I looked for the strain along [100] under uniaxial stress at which the density of YScN2 (P4/mmm) reaches 5.101 g/cm³, within 0.007 g/cm³, by calculating it with PBE in SIESTA. Only -4.5, -3, -1.5 and 0 % can be used as settings.

I started at 0 %, which gives 5.058 g/cm³. The value so far is too low. Since stretching a crystal usually lowers its density, I moved to −3 %, which gave 5.153 g/cm³. A linear estimate from the last two points gives about −1.4 %, so I chose the nearest available setting, −1.5 %. This yields 5.104 g/cm³. The value is within the tolerance, so the search was complete after three runs.